### Tuning the volume per atom of GaSb (zinc blende) through the strain along [111] under uniaxial stress

This section asks which strain along [111] under uniaxial stress gives GaSb (zinc blende) a volume per atom of 28.83 Å³, within 0.02 Å³. Each run is a PBEsol calculation in VASP 6.6.1. Runs can be carried out at 0, +0.75, +1.5 and +2.25 % but not in between or beyond these settings.

The search begins at 0 %, with a result of 28.54 Å³. It is well established that stretching a crystal usually gives it more volume. With the current value too low, the sensible next choice is +0.75 %, and it yields 28.68 Å³. A linear estimate through the two most recent results points to about +1.55 %. At +1.5 %, the nearest setting available, we get 28.82 Å³. The result falls within the tolerance, which completes the search in three runs.